This example searches 14 crystals that contain manganese for a formation energy of -1.893 eV/atom, within 0.090 eV/atom. Using CP2K 2026.2 with PBEsol, we calculate the candidates one by one. The table below lists the mean nearest-neighbour distance of each candidate, taken from earlier calculations.

```
candidate,structure,mean nearest-neighbour distance (Å)
Sr3Mn2O8,R-3m,1.8764
SrMn7O12,Im-3,1.9759
MnGe3S4,Pmmm,2.6280
MnHg,CsCl type,2.8444
MnInH3,R3m,1.8433
MnCo2NiB4,Pm,1.9570
MnAl2ReSn2,P-4m2,2.6655
MnAg2GeTe4,I-42m,2.8359
Mn2CoPd,P4/mmm,2.5310
Mn3Ir,P6_3/mmc,2.4515
CaMnC2O6,R-3,1.4929
HfMn,WC type,2.8083
Ti3Mn,Cu3Au type,2.7996
Li2MnSnS4,Pc,2.3981
```

In earlier results for crystals that contain manganese, the mean nearest-neighbour distance and the formation energy have mostly risen together, so that a larger mean nearest-neighbour distance usually means a higher formation energy. We follow this pattern when choosing the next candidate. The first candidate is MnInH3, with a formation energy of 0.193 eV/atom. This is above the target. A smaller mean nearest-neighbour distance should help. CaMnC2O6 has a mean nearest-neighbour distance of 1.4929 Å, and its result is -1.900 eV/atom. This matches the target within the tolerance, so this crystal is the one we were looking for.